To identify which of 9 crystals of space group P4/mmm that contain copper reaches a mean nearest-neighbour distance of 2.827 Å within 0.020 Å, the mean nearest-neighbour distance is calculated candidate by candidate with PET-MAD-S 1.6 as implemented in UPET 0.3.1. The mean atomic mass is already known for each candidate and is listed in the following table.

| candidate | mean atomic mass (u) |
|---|---|
| InCu | 89.18 |
| CuSnPF | 58.06 |
| Al3CuRu2 | 57.77 |
| TiAl2Cu | 41.34 |
| Al5CuW2 | 70.77 |
| BaCuO2 | 58.22 |
| Cu2ClF | 45.38 |
| Ti3Cu2W | 75.76 |
| Al4Cu3Pt | 61.71 |

Earlier results for crystals of space group P4/mmm that contain copper show that those with a higher mean atomic mass mostly have a larger mean nearest-neighbour distance. This trend was used to guide the choice of candidates.

The search is begun with Al3CuRu2, giving 2.546 Å. To raise the result, a crystal with a higher mean atomic mass is selected: Ti3Cu2W (75.76 u). Its calculation yields 2.670 Å. The value is too low, and InCu, having a higher mean atomic mass of 89.18 u, is therefore examined. It gives 2.827 Å. This crystal meets the target within the tolerance and is thus the one being looked for.